Using Quantum ESPRESSO with PBEsol, we search for the share of Y replaced by Ga at which the density of Y2O3 (R-3c) equals 5.294 g/cm³ to within 0.060 g/cm³. Only the following settings can be computed: 0, 25, 50, 75 and 100 %.

We start with 75 % and obtain 6.135 g/cm³. The value is above the target. With only one run we cannot yet tell the direction, so we try 25 % next, which gives 5.551 g/cm³. Fitting a straight line to the last two points, we expect the target at roughly 3 %. The closest available choice, 0 %, yields 5.253 g/cm³. This is within the tolerance, so the search ends here.